Our question concerns Ga (Cmce): what thickness of a film with (010) faces brings its surface energy to 1.003 J/m², give or take 0.007 J/m²? To find out, we run PBEsol calculations in GPAW 26.7.0. For this task, the runs have been set up at 3.8, 7.6, 11.5 and 15.3 Å and at no other settings.

We begin with a run at 7.6 Å, which gives 0.909 J/m². That is below the target, but one point is not enough to know in which direction to move. A second run at 3.8 Å gives 0.743 J/m². Since the last step made things worse, we turn around and go to 11.5 Å, obtaining 1.006 J/m². Since the value now falls within the tolerance, no further runs are needed, and the search finishes after three runs.